This section follows a search for the biaxial strain in the (001) plane at which the volume per atom of LiScCoH5 (P4/nmm) equals 8.08 Å³ within 0.04 Å³, using PET-OMat-S in UPET. Runs exist for -3, -1.5, 0, +1.5 and +3 % and for no other settings, so the question has to be answered on this grid.

We start at 0 % and obtain 8.28 Å³.
Our current result is too high. We know from physics that stretching a crystal usually gives it more volume. This points to -3 % as the next setting, and the calculation gives 7.90 Å³.
Drawing a straight line through the last two results, we expect the target near -1.6 %. We run the closest available setting, -1.5 %, and obtain 8.09 Å³.
This agrees with the target within the tolerance, which concludes the search.